The question addressed here is which biaxial strain in the (001) plane brings the volume per atom of Pb5Te4S (I4/mmm) to 35.109 Å³, to within 0.090 Å³, and it is answered by a series of MACE-MPA-0 calculations with MACE. Runs are available at -1, 0, +1 and +2 % and at no other setting.

A first calculation at 0 % gives a value of 33.884 Å³. As the current result is too low and stretching a crystal usually gives it more volume, the search continues on the side this indicates, with +1 %. That run gives 34.471 Å³.

A linear estimate based on the two latest runs puts the target near +2.1 %. Running at +2 %, the nearest available setting, we obtain 35.057 Å³. The search thus ends at +2 %, where the value of 35.057 Å³ agrees with the target within the tolerance. It took three runs.

The following table gives every run of the procedure in the sequence in which it was performed.

```
strain (%)  volume per atom (Å³)
0                         33.884
1                         34.471
2                         35.057
```